**Search over biaxial strain in the (10-10) plane for a set volume per atom in MoP (WC type)**

We want the biaxial strain in the (10-10) plane that brings the volume per atom of MoP (WC type) to 13.801 Å³, give or take 0.020 Å³. Calculations with PET-OMAD-S, run in UPET, are used to find it. Runs can only be done at -3, -2, -1 and 0 %. Nothing in between is available.

We begin at 0 %, which gives 14.075 Å³. Current result too high. Physically, stretching a crystal usually gives it more volume. That points towards -1 %, which returns 13.940 Å³. The last two runs, joined by a straight line, point to roughly -2.0 %. Running at -2 %, the nearest available, gives 13.812 Å³. That is within the tolerance of the target, so the search stops here after three runs.